At which thickness of a film with (10-10) faces does the work function of V2AlC (P6_3/mmc) reach 4.34 eV, within 0.03 eV? We answer this with calculations using PBE in CP2K. The runs are limited to 5, 7.6, 10.1 and 12.6 Å.

We begin with 7.6 Å. This gives 3.90 eV. The value falls short of the target. A second run is needed to see the trend. At 10.1 Å we get 3.72 eV. The last step went the wrong way. So the next run is at 5 Å, on the other side. It gives 4.34 eV. The result agrees with 4.34 eV within the tolerance. The search ends after three runs.